Which of 16 titanium-doped crystals that contain sulfur has a change in volume per atom of -2.095 %, within 0.100 %? Candidates are calculated one at a time with PBEsol in VASP. Previous calculations give these distances to the site's neighbours for the candidates.

| candidate | crystal structure | defect | mean distance to neighbours (Å) |
|---|---|---|---|
| ScCuTeS | Pmm2 | Ti-doped, cell of 32 atoms | 2.33 |
| SnSeS | C2 | Ti-doped, cell of 24 atoms | 2.55 |
| CdS | zinc blende | Ti-doped, cell of 32 atoms | 2.40 |
| LiCrS2 | C2/m | Ti-doped, cell of 32 atoms | 2.43 |
| ZnS | P6_3mc | Ti-doped, cell of 36 atoms | 2.39 |
| Y2MgS4 | spinel | Ti-doped, cell of 28 atoms | 2.51 |
| Ni3Sn2S2 | R-3m | Ti-doped, cell of 28 atoms | 2.67 |
| AgGaS2 | I-42d | Ti-doped, cell of 32 atoms | 2.32 |
| Li2VCuS4 | P-42m | Ti-doped, cell of 32 atoms | 2.25 |
| VCu3S4 | I-42m | Ti-doped, cell of 32 atoms | 2.27 |
| Lu2CdS4 | spinel | Ti-doped, cell of 28 atoms | 2.49 |
| Sc2SO2 | P6_3/mmc | Ti-doped, cell of 30 atoms | 2.05 |
| MgSc2S4 | spinel | Ti-doped, cell of 28 atoms | 2.47 |
| ZrSiS | P4/nmm | Ti-doped, −2.4% biaxial strain in the (001) plane, cell of 24 atoms | 2.66 |
| AlInS3 | R3c | Ti-doped, cell of 30 atoms | 2.46 |
| TaCu3Se3S | R3m | Ti-doped, cell of 32 atoms | 2.38 |

Previous data on titanium-doped crystals that contain sulfur link a larger distance to the site's neighbours to a smaller change in volume per atom in most cases, and that steers which candidate comes next. For Ti-doped Y2MgS4, the first candidate, the calculated change in volume per atom is -2.778 %. Too low. Next is Ti-doped LiCrS2, which has a smaller distance to the site's neighbours (2.43 Å), giving 0.078 %. A linear estimate from the last two results places the target near a distance to the site's neighbours of 2.49 Å. The closest remaining candidate is Ti-doped Lu2CdS4 (2.49 Å), which gives -2.153 %. That matches the target within tolerance, and the search ends with this crystal.